To find the share of Se replaced by S that brings the lattice parameter b of TiPtTeSe3 (single layer) to 5.9458 Å (within 0.0100 Å), I ran a series of PBEsol calculations with the unnamed code. You can't pick an arbitrary value here. Runs are possible only at 0, 33.3, 66.7 and 100 %.

The first run, at 33.3 %, gives 5.9910 Å.

Too high, but a single run doesn't show the trend. A second run at 0 % gives 6.0282 Å.

The linear estimate through the last two runs is about 74 %. Running the nearest setting, 66.7 %, gives 5.9730 Å.

From the last two results, a straight line hits the target at roughly 100 %. The nearest setting, 100 %, gives 5.9024 Å.

So the search finishes without a setting that works. The target 5.9458 Å lies between the values for the adjacent settings 66.7 % and 100 %, and neither is within tolerance. 66.7 % is the nearer of the two at 5.9730 Å. Drawing a straight line between them gives an estimate of about 80 %.

The table below lists every run from above in the order it was carried out.

```
share replaced (%)   b (Å)
33.3                5.9910
0                   6.0282
66.7                5.9730
100                 5.9024
```